The task is to find a strain along [001] under uniaxial stress for La2TaNbO8 (P2). At that strain along [001] under uniaxial stress, the effective electron mass should be 2.318 mₑ, within 0.004 mₑ. Calculations with PBEsol in Quantum ESPRESSO answer this. The settings at which a calculation may be performed are restricted to -1, -0.5, 0, +0.5 and +1 %.

At 0 %, the first run yields 2.258 mₑ.

The value is too low. With one run, the direction is open. A second run at +0.5 % yields 2.287 mₑ.

A linear estimate puts the target near +1.03 %. The nearest setting available is +1 %. There the result is 2.320 mₑ.

This result is within the tolerance. In total the search used three runs.

Below is a summary of all runs. They follow the order in which they were carried out.

```json
[
  {"strain (%)": 0, "electron mass (mₑ)": 2.258},
  {"strain (%)": 0.5, "electron mass (mₑ)": 2.287},
  {"strain (%)": 1, "electron mass (mₑ)": 2.320}
]
```